The aim is a lattice parameter c of 3.5556 Å (tolerance 0.0040 Å) for Be (hcp), to be reached by varying the pressure. Calculations use PBEsol in the unnamed code. Runs can be carried out only at 0, 2.5, 5 and 10 GPa, with no intermediate settings.

Starting from 5 GPa, the calculation gives 3.5227 Å. 0 GPa is chosen next because the value is too low and pressure usually shortens the lattice parameters. This run gives 3.5641 Å. Since the results at 0 GPa and 5 GPa bracket the target, we run at 2.5 GPa, between them, and obtain 3.5428 Å. The target of 3.5556 Å lies between the results for the neighbouring settings 0 GPa and 2.5 GPa, but neither is within the tolerance. The closest is 0 GPa, with 3.5641 Å. Linear interpolation between the two places the target at about 1.0 GPa.